Control of the mean nearest-neighbour distance of Rb2Ni3S4 (Fmmm) by way of the strain along [010] under uniaxial stress

This search looks for the strain along [010] under uniaxial stress at which the mean nearest-neighbour distance of Rb2Ni3S4 (Fmmm) equals 2.4501 Å, with a tolerance of 0.0010 Å. The calculations are done with vdW-DF-cx in SIESTA. Results can be obtained at -2.25, -1.5, -0.75 and 0 %, but not at intermediate settings.

A first calculation at 0 % yields 2.4581 Å. The current result is too high, and stretching a crystal usually moves its atoms apart. This points to -1.5 % as the next setting. The run there gives 2.4421 Å. The last two runs, joined by a straight line, meet the target near -0.75 %. Of the available settings, -0.75 % is closest. It gives 2.4501 Å. This is within the tolerance, and the search ends.

Below, the same runs appear in tabular form, earliest first.

| strain (%) | mean nearest-neighbour distance (Å) |
|---|---|
| 0 | 2.4581 |
| -1.5 | 2.4421 |
| -0.75 | 2.4501 |